**Search among crystals that contain yttrium for a specified band gap**

For 10 crystals that contain yttrium, the task is to find one whose band gap equals 3.11 eV within 0.10 eV, by calculating the band gap of single candidates in VASP with PBE. The mean nearest-neighbour distance of each candidate is known from earlier calculations and is listed below.

```
candidate,structure,mean nearest-neighbour distance (Å)
LiY2ZnIn2,P-6m2,2.913
YSc2In2N5,I4/mmm,2.291
YSc3In2N6,Cm,2.262
LaYAl2O6,P4/mmm,2.026
YTlGe,Cmcm,3.020
LaYNb2O8,P2,1.991
LuYGaN3,Imm2,2.268
YSc2AlN4,Cmmm,2.216
YHf2Ta,Pmm2,3.066
Y2Te2Se,P-6m2,2.954
```

Among crystals that contain yttrium, a larger mean nearest-neighbour distance has mostly been found together with a smaller band gap in earlier results, and the search is guided accordingly.

The search begins with Y2Te2Se, giving 0.62 eV. Being below the target, the result points to a smaller mean nearest-neighbour distance. For LaYAl2O6 (mean nearest-neighbour distance 2.026 Å), the calculation gave 3.14 eV. This crystal reproduces 3.11 eV within the tolerance and is therefore the one that was looked for.